## Adjusting biaxial strain in its plane to reach a target ionisation energy in ZrS2 (single layer)

Calculations at the r2SCAN level in VASP are used here to find at which biaxial strain in its plane the ionisation energy of ZrS2 (single layer) equals 6.781 eV, within 0.010 eV. At present, the calculations can be carried out at -1.5, -0.75, 0, +0.75 and +1.5 % only.

A first run at +0.75 % comes out at 6.851 eV. Since the value is too high and a single run gives no direction, 0 % is tried next, with a result of 6.804 eV. The last change moved toward the target without reaching it, and -0.75 %, further on, gives 6.753 eV. Neither -0.75 % nor 0 % is close enough, although these neighbouring settings give results on either side of 6.781 eV. Of the two, 0 % is closer, at 6.804 eV. A linear estimate between them reaches the target at roughly -0.34 %.

Listed here, in the order they were made, are all the runs covered in this report.

```
strain (%),ionisation energy (eV)
0.75,6.851
0,6.804
-0.75,6.753
```